WSeS (P-3m1): choice of number of layers for a target band gap

PBE+D3(BJ) calculations in GPAW are used to find the number of layers that gives WSeS (P-3m1) a band gap of 1.791 eV. A result within 0.080 eV counts as a match. Calculations can be run at 1, 2, 3 and 5 layers and at no other settings.

At 5 layers, the first result is 0.260 eV. The first run sat at the edge of the available settings. It came out too low. Settings on only one side are left to try. The run with 2 layers gives 1.011 eV. Not far enough yet. The next setting is 1 layer, further in the same direction. It gives 1.793 eV. This is within the tolerance of the target. The search ends.